This section finds the biaxial strain in its plane giving NiO (single layer) a mean nearest-neighbour distance of 1.9341 Å, within 0.0040 Å, using PBE calculations in VASP 6.6.1. The data set contains runs at -2, -1, 0, +1 and +2 % and at no other settings.

At -1 %, the first calculation yields 1.8970 Å.

The current value is too low. Since stretching a crystal usually moves its atoms apart, the next setting is 0 %, which gives 1.9161 Å.

From the last two points, a straight line predicts the target at about +0.9 %. Running at +1 %, the nearest available value, gives 1.9353 Å.

That lies within the tolerance, so no further runs are made.